We search 17 crystals of space group P3m1 that contain lead for one whose maximum zone-centre phonon frequency without LO shift equals 125.42 cm⁻¹ within 20.00 cm⁻¹. Each candidate requires a calculation with PET-OMAD-S, carried out in UPET 0.3.1. For each candidate, the mean nearest-neighbour distance has already been calculated. These values are collected in the following table.

```
candidate    mean nearest-neighbour distance (Å)
Zn3Pb3TeS5                                 2.475
ZnPbTeSe                                   2.662
CdPbTeSe                                   2.757
AlGePbH                                    2.111
ZrPbSbN                                    2.424
CdAu3Pb                                    2.808
ZnPb3Se4                                   2.702
Si4Sn5Pb7                                  2.731
BePbSeS                                    2.324
SiGePbC                                    2.215
Si3Ge4Pb                                   2.439
ZnPb4TeSe4                                 2.793
HgPbTeSe                                   2.811
Si4Ge3Pb2C3                                2.158
GePb2C                                     2.418
Cd2PbSe3                                   2.680
GeSnPbC                                    2.366
```

Since earlier results for crystals of space group P3m1 that contain lead show that a larger mean nearest-neighbour distance mostly comes with a lower maximum zone-centre phonon frequency without LO shift, the candidates are chosen with this in mind.

The search opens with Cd2PbSe3. Its maximum zone-centre phonon frequency without LO shift is 190.64 cm⁻¹.

Too high. We move to a larger mean nearest-neighbour distance and take Si4Sn5Pb7, whose mean nearest-neighbour distance is 2.731 Å. The result is 291.65 cm⁻¹.

For Si4Sn5Pb7, the value moved away from the target, contrary to the rule of thumb. Evidently the mean nearest-neighbour distance does not decide the outcome alone, and the search goes on. Since the value lies above the target, HgPbTeSe follows, with its larger mean nearest-neighbour distance of 2.811 Å. It yields 144.06 cm⁻¹.

Since this is within the tolerance, this crystal is the one that was looked for.